## Determination of the thickness of a film with (010) faces at which AlBN2 (Pmc2_1) attains a specified minimum direct gap

Calculations with r2SCAN, carried out in the unnamed code, were used to determine the thickness of a film with (010) faces at which the minimum direct gap of AlBN2 (Pmc2_1) equals 3.347 eV within 0.040 eV. The search is restricted to the computed settings, namely 5, 10.1, 15.1 and 20.1 Å.

A first calculation at 20.1 Å gives 2.619 eV.

A value that is too low at the outermost setting leaves only one direction open. This was the outcome of the first run, and the search continued with 15.1 Å, which gave 2.620 eV.

The previous step approached the target without reaching it. A run further on, at 10.1 Å, yields 2.636 eV.

Continuing in the same direction, the calculation at 5 Å gives 3.320 eV.

The result is close enough to 3.347 eV, so no further runs are needed. The search took four runs.

The following table gives all runs described above, in the order in which they were made.

<table>
<tr><th>thickness (Å)</th><th>minimum direct gap (eV)</th></tr>
<tr><td>20.1</td><td>2.619</td></tr>
<tr><td>15.1</td><td>2.620</td></tr>
<tr><td>10.1</td><td>2.636</td></tr>
<tr><td>5</td><td>3.320</td></tr>
</table>